We want the pressure at which YNi2Si2 (I4/mmm) has a change in volume per atom of −1.463 %, with a tolerance of 0.200 %. Each run is a PW91 calculation in SIESTA. Only the following settings can be used in a run: 2, 4, 6 and 8 GPa.

Starting at 4 GPa, the calculation gives −2.625 %. The value is below the target. With only one run we cannot tell which way to move, so we try 6 GPa. The result is −3.882 %.

The linear estimate from the last two runs is about 2.2 GPa. At 2 GPa, the nearest available setting, the result is −1.341 %. This result is within the tolerance, and the search ends after three runs.